The pressure is sought at which H4C9N2O (C2/m) has an effective hole mass of 1.725 mₑ, within 0.007 mₑ, using calculations with rVV10 in the unnamed plane-wave code. Runs could be performed at 0, 0.5, 1, 1.5 and 2 GPa and at no other settings.

Starting at 0.5 GPa, the result is 1.799 mₑ.

This is too high, and a single run does not show which way to go, so a second run is made at 1.5 GPa. It gives 1.726 mₑ.

The result meets the target of 1.725 mₑ within the tolerance, so the search stops here.